Target: an ionisation energy of 6.985 eV, give or take 0.060 eV. Candidates: 10 sheets that contain iodine. Method: HSE06 in VASP, one crystal per run. All structures were first relaxed with PBE+D3(BJ). The calculations here then started from them. Earlier calculations give the band gap for each candidate, as follows.

```
candidate                         form  band gap (eV)
SbI3                          3 layers          2.620
MgI2       parallel, I over a deeper I          4.553
AgI                           2 layers          2.701
LaIO                          2 layers          4.669
CuI                           4 layers          2.949
CdI2                          2 layers          3.310
Cd2AsI                    single layer          1.073
BiI3                      single layer          3.307
Bi2PICl2                      2 layers          1.608
BiSbI6                    single layer          2.917
```

The choice is guided by earlier results for sheets that contain iodine, in which a larger band gap mostly meant a higher ionisation energy.

First candidate: AgI. Its ionisation energy comes out at 6.204 eV.

Too low, so we go to a larger band gap: CdI2 (3.310 eV), which gives 6.934 eV.

That matches the target of 6.985 eV, so this crystal is the one, found after two runs.